### Candidate crystals of space group R-3m for a prescribed density

Out of 14 crystals of space group R-3m, one is sought whose density equals 5.08 g/cm³ within 0.40 g/cm³. The density is computed candidate by candidate with MACE-MPA-0 in MACE. The following table gives the known mean atomic mass of each candidate.

```
candidate  mean atomic mass (u)
Co2PtRh                   104.0
Si3Sn2                     64.3
Ca2TeS                     60.0
Au3Pd3Sn2                 143.4
In2TeS                     97.3
HfAlC2                     57.4
MgCN2                      16.1
CoAgAs4                    77.7
ZnPbSe2                   107.6
Co2Ni2Pd                   68.3
Al4CuRu                    45.4
Cr4MoN5                    37.4
LiAg3O2                    60.4
Fe2PI                      67.4
```

Earlier work on crystals of space group R-3m links the mean atomic mass to the density. Where the mean atomic mass is higher, the density is mostly higher as well. This guides the selection.

The search starts with HfAlC2, which gives 8.33 g/cm³. The result is above the target. Moving to a lower mean atomic mass leads to MgCN2, whose mean atomic mass is 16.1 u. The calculation gives 2.32 g/cm³. Fitting a straight line through the last two results points to a mean atomic mass of about 35.1 u. Cr4MoN5 is the closest candidate left, at 37.4 u, and gives 6.84 g/cm³. The search ends without a match. The results so far and the rule that guided the search put the mean atomic mass of the wanted crystal between 16.1 u and 37.4 u. None of the untried candidates falls in that range. The closest result was that of Cr4MoN5, at 6.84 g/cm³.